We looked for a crystal among 10 films that contain strontium whose electron affinity is 2.6 eV, with a tolerance of 0.1 eV. Each candidate was calculated in turn with PBE in Quantum ESPRESSO 7.5.

We start from the band gaps of the candidates, which were calculated before:

```
candidate        crystal structure                     film  band gap (eV)
BaSrO2(11-20)                 R-3m                    5.7 Å          0.908
Sr2RuMoO6(100)                I4/m                   11.2 Å          0.190
SrCuO2(001)                   Cmcm                    8.0 Å          0.598
BaSrH4(101)                 P4/mmm                   10.6 Å          1.506
SrCa2F6(110)                  Immm                    6.5 Å          6.366
Ba2Sr3O5(001)                    –  13 Å, Ba at the surface          1.248
SrAgSeF(100)                P4/nmm                    6.3 Å          0.565
SrF2(111)                 fluorite                   16.9 Å          6.383
SrBr2(100)                    Pnma                   17.3 Å          4.427
SrCd2Sb2(11-20)              P-3m1                    9.6 Å          0.626
```

To pick candidates, we used a trend from earlier results for films that contain strontium. There, a larger band gap mostly comes with a smaller electron affinity.

The first candidate is SrAgSeF(100), and its electron affinity comes out as 3.1 eV. This is higher than we want, so we went to BaSrH4(101), whose band gap of 1.506 eV is larger. We get 2.6 eV. This crystal fits the target of 2.6 eV, and the search ends after two runs.